### AlIn2As3 (I-4m2): locating a target volume per atom as a function of biaxial strain in the (110) plane

This search addresses the biaxial strain in the (110) plane at which AlIn2As3 (I-4m2) attains a volume per atom of 25.661 Å³ (tolerance 0.070 Å³), using VASP at the r2SCAN level. The accessible settings were limited to -3.6, -2.4, -1.2 and 0 %, and no intermediate values were considered.

A value of 26.453 Å³ results from the initial calculation at 0 %. The value obtained so far was too high. Since stretching a crystal usually gives it more volume, the search was moved to -1.2 %, where 26.142 Å³ was obtained.

A linear estimate from the last two runs places the target near -3.1 %, so the closest available setting, -3.6 %, is used next and yields 25.477 Å³. From a straight line through the two most recent results, the target is expected at about -2.9 %. At -2.4 %, the nearest available setting, 25.816 Å³ is obtained. No setting meets the tolerance. The neighbouring settings -3.6 % and -2.4 % give results either side of the target of 25.661 Å³, but neither lies close enough. The nearer is -2.4 %, with 25.816 Å³, and a straight line between the two results reaches 25.661 Å³ at about -2.9 %.

All runs described above are listed in the table below in the order in which they were performed.

| strain (%) | volume per atom (Å³) |
|---|---|
| 0 | 26.453 |
| -1.2 | 26.142 |
| -3.6 | 25.477 |
| -2.4 | 25.816 |